Screening crystals of space group R3 for a given formation energy

Among 11 crystals of space group R3, which one comes to a formation energy of -1.23 eV/atom, within 0.07 eV/atom? To find out, PBEsol calculations are run in VASP, one crystal at a time. Earlier calculations give the following values of volume per atom for the candidates.

| candidate | volume per atom (Å³) |
|---|---|
| NbMn2NiO6 | 10.286 |
| Pt3TeSe3S2 | 20.129 |
| TiNi2SnO6 | 10.418 |
| Ni4Si3Ge | 11.540 |
| GaIn2BiO6 | 12.594 |
| YScGa2O6 | 11.235 |
| TiAlBi2O6 | 11.601 |
| GaHgSn2O6 | 12.409 |
| Li2Ta2Te3O3 | 18.401 |
| LaInNi2O6 | 10.691 |
| AlGa5As6 | 22.741 |

Among crystals of space group R3, a larger volume per atom has mostly gone with a higher formation energy in earlier results. The search uses this to pick candidates. For NbMn2NiO6, the first candidate, the result is -1.78 eV/atom. The value falls short, so the next choice is GaIn2BiO6, with a larger volume per atom of 12.594 Å³. It comes out at -1.60 eV/atom. A straight line through the last two results puts the target at a volume per atom of about 17.338 Å³. Of the crystals left, Li2Ta2Te3O3 comes nearest, at 18.401 Å³, and gives -1.25 eV/atom. So this crystal meets the target -1.23 eV/atom, and no further candidates need to be checked.